Our target is an elastic constant C11 of 155 GPa, with a tolerance of 5 GPa. The candidates are 11 crystals that contain sulfur. We compute their elastic constants C11 one by one with SevenNet-0 in SevenNet. Earlier calculations provide one number per candidate, the formation energy. The table shows them.

| candidate | structure | formation energy (eV/atom) |
|---|---|---|
| LaYTi2S6 | Fm-3m | -1.448 |
| LaFeS3 | cubic perovskite | -1.161 |
| SrZrS2F2 | P4mm | -2.485 |
| Nb2S5 | I4/mmm | -0.583 |
| Pb3Se2S | P-3m1 | -0.562 |
| Sc2SeSO | P6_3mc | -2.318 |
| MgPbSeS | R3m | -0.901 |
| Zr4HfS10 | I4/m | -1.388 |
| LaLu3S4 | Pm-3m | -1.903 |
| CuSbS2 | R-3m | -0.087 |
| Mg7HgTe2S6 | P3m1 | -1.085 |

We can use a trend found in earlier results for crystals that contain sulfur. In these crystals, the elastic constant C11 is mostly lower where the formation energy is higher. That guides our choice.

Step 1: calculate LaLu3S4. The result is 204 GPa.

This is too high. So we choose a crystal with a higher formation energy: LaFeS3, with -1.161 eV/atom. It gives 115 GPa.

From the last two points, a straight line predicts a formation energy of roughly -1.494 eV/atom. The nearest remaining crystal is LaYTi2S6, with -1.448 eV/atom. It yields 192 GPa.

The linear estimate gives a formation energy of -1.310 eV/atom. The best match left is Zr4HfS10, at -1.388 eV/atom. The calculation gives 189 GPa.

Consider the range that the search rule and the earlier results allow. The wanted formation energy lies between -1.388 eV/atom and -1.161 eV/atom. We check the untried candidates against this range. None of them falls inside it. The best result remains 189 GPa, obtained for Zr4HfS10.